### Finding the strain along [111] under uniaxial stress that gives GaP (zinc blende) a chosen maximum zone-centre phonon frequency without LO shift

We want the strain along [111] under uniaxial stress at which GaP (zinc blende) has a maximum zone-centre phonon frequency without LO shift of 355.09 cm⁻¹, within 0.60 cm⁻¹. To find it, runs are made with PBEsol in VASP 6.6.1. Calculations can be run only at the following settings: -2, -1, 0, +1 and +2 %.

At -2 %, the starting point, the result is 366.92 cm⁻¹. With the first setting already at the limit of the range and its result too high, every remaining candidate lies on one side. Next in line is -1 %, with a result of 362.30 cm⁻¹. The last two points, joined by a straight line, reach the target at about +0.6 %. The closest available setting, +1 %, gives 355.50 cm⁻¹. Since this is close enough to 355.09 cm⁻¹, the search ends at this point.

Below, the runs just described are listed in the order in which they took place.

```
strain (%)  max. phonon at Γ, no LO shift (cm⁻¹)
-2                                        366.92
-1                                        362.30
1                                         355.50
```